Sought: which of 14 elemental crystals has an elastic constant C33 of 241 GPa, within 20 GPa. The elastic constant C33 is calculated with PET-OMat-S in UPET 0.3.1, one candidate at a time.

Known volume per atom of the candidates, from previous calculations:

```
candidate  structure  volume per atom (Å³)
Pt               hcp                 15.73
Hf            P6/mmm                 22.26
Au               hcp                 17.98
Mg          P6_3/mmc                 22.76
Al               hcp                 16.51
C                R-3                  5.67
Ca            I4/mmm                 42.06
Pd               hcp                 15.38
Ti               hcp                 17.33
Sc               hcp                 24.67
Ir               hcp                 14.56
Ni               hcp                 10.81
Y                hcp                 32.85
Co               hcp                 10.79
```

Earlier results for elemental crystals show that those with a larger volume per atom mostly have a lower elastic constant C33. This was used to guide the choice.

For Hf, taken first, the elastic constant C33 is 217 GPa. Below target, so the next candidate has a smaller volume per atom: Au at 17.98 Å³, giving 154 GPa. Contrary to the rule of thumb, the value for Au lies further from the target. Evidently more than the volume per atom matters. The search proceeds. To bring the result up, Ir is calculated next, with a smaller volume per atom of 14.56 Å³. It gives 571 GPa. A linear estimate from the last two results places the target near a volume per atom of 17.27 Å³. The closest remaining candidate, Ti at 17.33 Å³, gives 201 GPa. The last two results, joined by a straight line, point to a volume per atom of about 17.03 Å³. Nearest among those left is Al (16.51 Å³), which gives 98 GPa. Against the rule of thumb, Al moved the result away from the target. Clearly the volume per atom is not the only factor, and the search goes on. Since the last value falls short of the target, a candidate with a smaller volume per atom is chosen. Pd (15.38 Å³) gives 251 GPa. This crystal meets the target. The search was completed in six runs.